Finding the biaxial strain in its plane that gives WMoTe4 (single layer) the wanted minimum direct gap

This part looks for the biaxial strain in its plane that gives WMoTe4 (single layer) a minimum direct gap of 1.047 eV, within 0.020 eV. All runs use PBE+rVV10L in VASP. Before these calculations, all structures were relaxed with PBEsol. The workflow supports runs at -1.2, 0, +1.2 and +2.4 % and at no other settings.

The starting point is 0 %, with a result of 1.190 eV. This is above the target, and one point is not enough to show which way to move. A second run at +2.4 % gives 0.993 eV.

A straight line through the last two runs reaches the target at about +1.7 %. The nearest available setting is +1.2 %, which gives 1.094 eV. No available setting meets the target. The neighbouring settings +1.2 % and +2.4 % bracket 1.047 eV, yet both miss the tolerance. Of the two, +1.2 % comes closest at 1.094 eV, and linear interpolation puts the target at about +1.8 %.